# LaAlO3 (cubic perovskite): volume per atom against pressure

Which pressure brings the volume per atom of LaAlO3 (cubic perovskite) to 10.099 Å³? We accept results within 0.030 Å³. Each run is done with CP2K at the LDA level. Runs can be done at 0, 3, 6, 9 and 12 GPa and nowhere else. Any answer has to come from one of these settings.

At 0 GPa, the first calculation gives 10.502 Å³. The last result is too high. The relevant physics is that pressure lowers the volume per atom. 3 GPa lies on the side this suggests. Its result is 10.363 Å³. The last two runs suggest, by a straight line, a setting of about 8.7 GPa. The closest we can use is 9 GPa. It gives 10.110 Å³. That is close enough to 10.099 Å³. We stop after three runs.

The table below lists every run described above, in the order it was made.

| pressure (GPa) | volume per atom (Å³) |
|---|---|
| 0 | 10.502 |
| 3 | 10.363 |
| 9 | 10.110 |